### Solution: choosing the shear strain between [1-100] and [0001] that gives CrTe (NiAs type) its wanted Fermi velocity

For CrTe (NiAs type), find the shear strain between [1-100] and [0001] at which the Fermi velocity comes to 3.818 ×10⁵ m/s within 0.006 ×10⁵ m/s. Each run is a calculation with PBE in CP2K. At settings other than 0, +1.8, +3.6 and +5.4 %, no runs are possible.

The first run, at 0 %, gives 3.930 ×10⁵ m/s.

At the outermost setting the value was already too high. The remaining settings therefore all lie on one side, and +1.8 % comes next, giving 3.885 ×10⁵ m/s.

Further in the same direction, at +5.4 %, the result is 3.814 ×10⁵ m/s.

The search therefore ends here, after three runs, with a result close enough to 3.818 ×10⁵ m/s.

Listed below, in order of execution, are the runs described so far.

```
strain (%)  mean Fermi velocity (×10⁵ m/s)
0                                    3.930
1.8                                  3.885
5.4                                  3.814
```